Calculations with PBEsol in GPAW 26.7.0 are made one candidate at a time to find which of 14 films that contain aluminium has an ionisation energy of 4.690 eV, within 0.030 eV.

The table lists the mean nearest-neighbour distance of the candidates, as obtained in earlier calculations.

| candidate | crystal structure | film | mean nearest-neighbour distance (Å) |
|---|---|---|---|
| Al3As2P(11-20) | P3m1 | 5.9 Å | 2.40 |
| Al4AsP3(010) | Cm | 3.9 Å | 2.31 |
| SrAlGaSe4(100) | P4/nbm | 3.8 Å | 2.52 |
| Al4SbAs2P(010) | Cm | 8.1 Å | 2.42 |
| Al4GaAs5(100) | Imm2 | 4.0 Å | 2.40 |
| YAlO3(11-20) | R-3c | 5.3 Å | 1.92 |
| Al2SbAs(11-20) | P3m1 | 8.4 Å | 2.49 |
| Al7As5P2(110) | – | 14 Å, P at the surface | 2.41 |
| AlGa2As3(010) | Imm2 | 18.1 Å | 2.45 |
| GaAlAs2(11-20) | P3m1 | 4.0 Å | 2.41 |
| AlGa2Sb2As(010) | Imm2 | 8.5 Å | 2.55 |
| Ga3AlAs4(11-20) | P3m1 | 6.0 Å | 2.44 |
| AlInP2(11-20) | P3m1 | 6.0 Å | 2.39 |
| AlInSbAs(11-20) | R3m | 4.3 Å | 2.53 |

As a guide, earlier data on films that contain aluminium show that the ionisation energy is mostly lower for those whose mean nearest-neighbour distance is larger.

The calculation for YAlO3(11-20), chosen first, gives an ionisation energy of 6.389 eV.

The result is too high. The next candidate, AlInSbAs(11-20), has a larger mean nearest-neighbour distance (2.53 Å) and gives 5.217 eV.

The value lies above the target, so AlGa2Sb2As(010), whose mean nearest-neighbour distance is larger at 2.55 Å, is calculated next. It gives 4.711 eV.

The search ends here, since this crystal meets the target within the tolerance.